This search addresses the biaxial strain in the (001) plane at which CeO2 (fluorite) attains a band gap of 1.87 eV (tolerance 0.01 eV), using GPAW 26.7.0 at the PBEsol level. The search was confined to the discrete settings -1, -0.5, 0, +0.5 and +1 %.

The first run, at -1 %, gives 1.97 eV. The value from the first run at an extreme setting was found to be too high, which left settings on one side only. -0.5 % was taken next and gave 1.96 eV. Proceeding further in the same direction, a calculation at 0 % is performed and gives 1.95 eV. The direction is confirmed but the distance is too short, so the next run is placed at +0.5 %. It results in 1.91 eV. From a straight line through the two most recent results, the target is expected at about +1.00 %. At +1 %, the nearest available setting, 1.87 eV is obtained. With this value, the target of 1.87 eV is reached within the tolerance after five runs, and the search was stopped.